CdSnF6 (R-3): reaching a target birefringence by varying the biaxial strain in the (0001) plane

We want to find the biaxial strain in the (0001) plane at which the birefringence of CdSnF6 (R-3) reaches 0.0037, within 0.0008. To answer this, we run PBE calculations in the unnamed plane-wave code. Calculations can be run only at the settings 0, +1.5, +3 and +4.5 %.

A first run at 0 % gives a value of 0.0133. Too high at the first, end-of-range setting. That leaves settings on one side only. The next, +3 %, gives 0.0000.

Fitting a straight line to the last two points, we expect the target at roughly +2.2 %. The closest available choice, +1.5 %, yields 0.0034. The value at +1.5 %, 0.0034, lies within the tolerance, and we stop here after three runs.

For reference, here are all of these runs again, in the order in which they were made.

| strain (%) | birefringence, extraordinary less ordinary index |
|---|---|
| 0 | 0.0133 |
| 3 | 0.0000 |
| 1.5 | 0.0034 |